## Finding the share of Zr replaced by Sn that gives Ba2SrZr3O9 (P-3m1) the wanted mean nearest-neighbour distance

This search concerns Ba2SrZr3O9 (P-3m1). We want the share of Zr replaced by Sn at which its mean nearest-neighbour distance is 2.225 Å, within 0.002 Å. All runs use rigid-ion Morse in LAMMPS. You can run the calculation at 0, 33.3, 66.7 and 100 %, but at no other setting.

Run 1 is at 0 %. We get 2.263 Å. Our first run took an end setting. The value came out too high. So we can only move in one direction. We try 66.7 % and get 2.225 Å. This is within the tolerance, so the search ends.